# Adjustment of biaxial strain in the (0001) plane to obtain a prescribed density for In4Te2SeS (P3m1)

The biaxial strain in the (0001) plane at which the density of In4Te2SeS (P3m1) equals 5.491 g/cm³ within 0.005 g/cm³ is sought. Calculations are carried out with PBE+D3(BJ) in VASP. Calculations can be performed only at -1.5, -1, -0.5 and 0 %.

At 0 %, a value of 5.463 g/cm³ is obtained in the first run. So far the result is too low. It is known that stretching a crystal usually lowers its density. The search is therefore moved to -1 %, and 5.525 g/cm³ is obtained. From a linear estimate based on the last two results, the target is expected near -0.45 %. The closest setting that can be used is -0.5 %, where 5.493 g/cm³ is obtained. This result is accepted as within the tolerance, and the search is concluded.